There are 8 crystals that contain nickel to choose from. The target is a density of states at the Fermi level of 0.615 states/eV per atom, with a tolerance of 0.020 states/eV per atom. The candidates are calculated one after another with PBEsol in SIESTA.

The next table shows one value per candidate. It is the volume per atom, taken from earlier calculations.

\begin{tabular}{lr}
\hline
candidate & volume per atom (Å³) \\
\hline
GaNi2Cu2Ag3 (Pmmm) & 13.49 \\
FeNi3 (Cu3Au type) & 10.62 \\
HfNi2 (cubic Laves) & 13.16 \\
TiTaAl4Ni2 (Pmm2) & 14.19 \\
NiPtSiGe (Pmn2\_1) & 14.23 \\
Ni2AsP (C2/m) & 13.16 \\
MgInNi2 (Heusler) & 14.34 \\
NiCu (R-3m) & 10.74 \\
\hline
\end{tabular}

We use a trend to guide the search. For crystals that contain nickel, earlier results link a larger volume per atom to a lower density of states at the Fermi level in most cases. I started with MgInNi2. The calculation gives 0.580 states/eV per atom. Since the value is too low, the search moves to a smaller volume per atom. The next candidate is NiPtSiGe, with 14.23 Å³. It gives 0.284 states/eV per atom. For NiPtSiGe, the value went further from the target. This does not fit the rule of thumb. The volume per atom alone does not decide the result. I continued the search. Since the value is too low, the search moves to a smaller volume per atom. The next candidate is NiCu, with 10.74 Å³. It gives 0.787 states/eV per atom. This is too high. The next choice is HfNi2, which has a larger volume per atom of 13.16 Å³. Its result is 0.605 states/eV per atom. The result lies within the tolerance. This crystal is the answer, found after four runs.